The goal is a maximum zone-centre phonon frequency without LO shift of 322.4 cm⁻¹, within 20.0 cm⁻¹. The candidates are 9 crystals of space group P3m1. We compute them one by one using PBEsol in VASP. We start from what earlier calculations give us. That is the bulk modulus of every candidate, listed below.

| candidate | bulk modulus (GPa) |
|---|---|
| In6Sb3As2P | 49.5 |
| Be3Cd3Se5S | 61.5 |
| BaTiSe3 | 55.6 |
| AlIn5Sb3As3 | 49.6 |
| In2BAsP2 | 72.2 |
| AlIn2SbP2 | 59.1 |
| CdHg2Te3 | 41.9 |
| AlGaBP3 | 99.1 |
| AlIn2As3 | 60.8 |

Among crystals of space group P3m1, earlier results link the two properties. A higher bulk modulus mostly comes with a higher maximum zone-centre phonon frequency without LO shift. That guides the next choice. We start with AlIn2SbP2. The result is 407.1 cm⁻¹. The result is too high, so the next bulk modulus should be lower. AlIn5Sb3As3 has 49.6 GPa. It gives 333.3 cm⁻¹. That result falls inside the tolerance. The search ends here with this crystal, after two runs.